The task is to find, among 14 crystals that contain vanadium, a crystal whose bulk modulus is 176.3 GPa to within 6.0 GPa. Candidates are computed one by one with r2SCAN in the unnamed code. Earlier calculations give the following values of volume per atom for the candidates.

```
candidate     structure  volume per atom (Å³)
TaVN2             P-6m2                   9.7
V6SnPb             Pm-3                  15.3
MgTaVO6            Amm2                  15.6
Ta2NbVC2           P3m1                  13.2
VB2              P6/mmm                   7.8
VCoSi      half-Heusler                  13.0
TaVMoP3            P3m1                  14.5
TaVWC2              R3m                  11.4
TaVC2            P4/mmm                  10.2
VRuGe2          Heusler                  14.2
TaNb2VC4          I-4m2                  10.7
HfTaVC2             R3m                  12.5
VAgO3             Fd-3m                  12.0
HfVSn2O8           Immm                  11.7
```

Among crystals that contain vanadium, a larger volume per atom has mostly gone together with a lower bulk modulus in earlier results, and we use this to choose.

1. We calculate HfTaVC2 first and obtain 224.4 GPa.
2. Too high. The next candidate, VRuGe2, has a larger volume per atom (14.2 Å³) and gives 173.5 GPa.

This is the crystal we were looking for, and the search ends here.